This problem asks for the biaxial strain in the (001) plane that brings the volume per atom of AlGaO3 (Cm) to 10.62 Å³, within 0.02 Å³. Each run is a MACE-MPA-0 calculation in MACE. Runs are possible at 0, +0.75, +1.5 and +2.25 %, and at no intermediate or other setting.

At +0.75 %, the first calculation yields 10.40 Å³. The result so far is too low, and since stretching a crystal usually gives it more volume, the setting +2.25 % is the appropriate next step. It gives 10.63 Å³. This is within the tolerance, and the search ends here. Interpolated between the runs, the value 10.62 Å³ itself lies at about +2.185 %.